# On the choice of biaxial strain in the (100) plane that gives BaCaTiO4 (I4mm) a desired volume per atom

The question here is at which biaxial strain in the (100) plane the volume per atom of BaCaTiO4 (I4mm) reaches 14.00 Å³, within 0.02 Å³, and calculations with PBEsol in VASP are used to answer it. It should be kept in mind that the available settings are restricted to -0.8, 0, +0.8 and +1.6 %, and no calculation can be performed between or beyond them.

A first calculation at -0.8 % yields 13.69 Å³. It is known that stretching a crystal usually gives it more volume. With the current value too low, this fixes the side on which the search must continue, and the run with 0 % returned 13.84 Å³.

Drawing a straight line through the last two points, one expects the target near +0.85 %. The run at +0.8 %, the nearest setting to this, yields 14.00 Å³. With this value inside the tolerance, the search comes to an end.